I search 9 films with (100) faces for a minimum direct gap of 3.00 eV, within 0.10 eV. Each candidate gets its own r2SCAN calculation in the unnamed plane-wave code. From earlier calculations, the candidates have the following values of mean nearest-neighbour distance.

| candidate | crystal structure | film | mean nearest-neighbour distance (Å) |
|---|---|---|---|
| Cd2SiSnP4(100) | I-4 | 8.6 Å | 2.361 |
| Ag2SnSeS2(100) | Cmc2_1 | 12.2 Å | 2.435 |
| ScHfTaO6(100) | P4_2nm | 9.6 Å | 1.952 |
| Zn2GaNO2(100) | Cmc2_1 | 9.6 Å | 1.909 |
| ScPO4(100) | I-4 | 8.6 Å | 1.589 |
| ThGeO4(100) | I4_1/amd | 10.9 Å | 1.849 |
| KLaTiO4(100) | P4/nmm | 7.6 Å | 2.094 |
| Sn2Te5(100) | C2/m | 5.8 Å | 2.833 |
| BaZn2P2(100) | I4/mmm | 5.9 Å | 2.540 |

I let earlier results for films with (100) faces guide the choice. In those, the minimum direct gap is mostly smaller where the mean nearest-neighbour distance is larger. ScHfTaO6(100) goes first, at 4.16 eV. Too high, so I move to a larger mean nearest-neighbour distance. KLaTiO4(100) has 2.094 Å and comes out at 3.42 eV. The value is too high. Next is Cd2SiSnP4(100), with a larger mean nearest-neighbour distance of 2.361 Å, and it gives 1.19 eV. I have no untried candidate left in the range that matters. The data and the search rule put the mean nearest-neighbour distance of the wanted crystal between 2.094 Å and 2.361 Å, yet every remaining crystal lies outside that window. KLaTiO4(100) comes closest with 3.42 eV.